## Finding the pressure that gives Sc2Ge2O7 (C2/m) a chosen refractive index at 193 nm

To find the pressure for which the refractive index at 193 nm of Sc2Ge2O7 (C2/m) is 2.249 (within 0.010), I ran a series of BEEF-vdW calculations in VASP 6.6.1. Only 0, 3, 6, 9 and 12 GPa can be used as settings.

At 6 GPa, the first calculation yields 2.312. The value is too high. Since one run alone does not indicate the direction, I tried 3 GPa next and obtained 2.269. Since the last step did not go far enough, I moved on to 0 GPa and obtained 2.245. The value is within the tolerance, so the search was complete after three runs.